Target: a band gap of 0.477 eV, within 0.100 eV. Candidates: 9 crystals of space group Cm. Method: LDA in Quantum ESPRESSO, one candidate per run. Structures come from a prior relaxation with PBEsol.

The table lists the known mean atomic mass of each candidate.

| candidate | mean atomic mass (u) |
|---|---|
| Zn4Te3S | 84.55 |
| TaNbAl4Ni2 | 62.40 |
| NaLiSi4N6 | 18.86 |
| Hg2SeS | 128.05 |
| Al2B3P5 | 24.13 |
| TaWCN | 97.70 |
| ScAlInN3 | 38.13 |
| ZrTi3O8 | 30.23 |
| Al2SiGeO7 | 24.24 |

For crystals of space group Cm, earlier results show mean atomic mass and band gap mostly moving in opposite directions. A higher mean atomic mass therefore points to a smaller band gap.

First calculated is Hg2SeS: 0.000 eV.

A lower mean atomic mass should raise the result, so TaWCN (97.70 u) follows and gives 0.000 eV.

The value falls short of the target, which points to a lower mean atomic mass. Zn4Te3S, with 84.55 u, gives 0.521 eV.

That matches the target of 0.477 eV, so this is the crystal sought. The search ends after three runs.